At what biaxial strain in the (001) plane is the band gap of CdSi2SnO6 (C2/c) equal to 4.21 eV, within 0.02 eV? We answer with HSE06@PBE runs in GPAW. The structures had been relaxed beforehand with a different method, r2SCAN. We may compute the crystal at -2.4, -1.2, 0, +1.2 and +2.4 % and at no other setting.

The first run, at 0 %, gives 4.13 eV. Too low. A single run does not tell the direction, so we try -2.4 % as well and get 4.30 eV. Drawing a straight line through the last two points puts the target near -1.1 %. We run the nearest setting, -1.2 %, and get 4.22 eV. This is within the tolerance, and the search stops here, after three runs.